This entry seeks, among 12 crystals of space group R3, one with a formation energy of -2.654 eV/atom, within 0.050 eV/atom. The formation energy is calculated for one candidate at a time with PBE in VASP. Earlier calculations give the volume per atom of each candidate, as listed below.

| candidate | volume per atom (Å³) |
|---|---|
| Li2HfWO6 | 10.9 |
| Ti2ZnNiO6 | 10.4 |
| ScRu2BiO6 | 12.2 |
| GdAl2GaO6 | 10.4 |
| Al5InAsP5 | 22.1 |
| MgHfZnSiO6 | 10.3 |
| ScFe2RuO6 | 10.8 |
| LaTiBi2O6 | 15.2 |
| Mg2NbGeO6 | 11.1 |
| ScMn2SbO6 | 11.9 |
| HfZn2PbO6 | 12.4 |
| GaIn3O6 | 12.4 |

Among crystals of space group R3, a larger volume per atom has mostly gone with a higher formation energy in earlier results, and the search uses this to choose.

The first candidate is GaIn3O6, with a formation energy of -1.602 eV/atom. With the result too high, MgHfZnSiO6 is chosen for its smaller volume per atom of 10.3 Å³. It returns -2.618 eV/atom. That value meets the target of -2.654 eV/atom, so this crystal is the one looked for.